# Tuning the lattice parameter a of Nb3P (I-42m) by pressure

Question: at which pressure does the lattice parameter a of Nb3P (I-42m) reach 10.18 Å, within 0.02 Å? The answer is obtained from r2SCAN calculations in the unnamed plane-wave code. Calculations are available only at 0, 5, 10 and 20 GPa.

An initial calculation at 0 GPa gives 10.25 Å. It is known that pressure usually shortens the lattice parameters. As the value so far is too high, the search continued with 5 GPa. The result was 10.17 Å.

This is within the tolerance of the target, and the search ends. An interpolated estimate of the setting for exactly 10.18 Å is 4.38 GPa.